### Band gap of CsCl (rock salt) as a function of biaxial strain in the (001) plane

The biaxial strain in the (001) plane is sought at which the band gap of CsCl (rock salt) comes to 4.56 eV, to within 0.01 eV. Runs use LDA with PySCF. The geometries were relaxed with PBEsol prior to these calculations. Calculations are available only at -2, -1, 0, +1 and +2 %.

At 0 %, the starting point, the result is 4.62 eV. Too high so far. A second run at +1 % fixes the direction and gives 4.56 eV. This is within the tolerance of the target, and the search ends after two runs.